At which share of Si replaced by Ru does the maximum gap near the Fermi level of Si2N2O (Cmc2_1) reach 3.3 eV, within 0.1 eV? Calculations with G0W0@r2SCAN in VASP 6.6.1 answer this. Before these calculations, the structures had been relaxed with HSE06. Only 0, 6.25, 12.5 and 25 % are possible as settings for the runs.

The first run, at 25 %, gives 2.1 eV. The first result, from a setting at the edge of the range, falls short of the target. What is left lies on one side of that setting. The run with 12.5 % follows, and its result is 3.0 eV.

By a linear estimate from the last two runs, the target lies at about 8.3 %. The next run uses the nearest setting, 6.25 %, and gives 3.3 eV. This result is close enough to the target, so no further run is needed.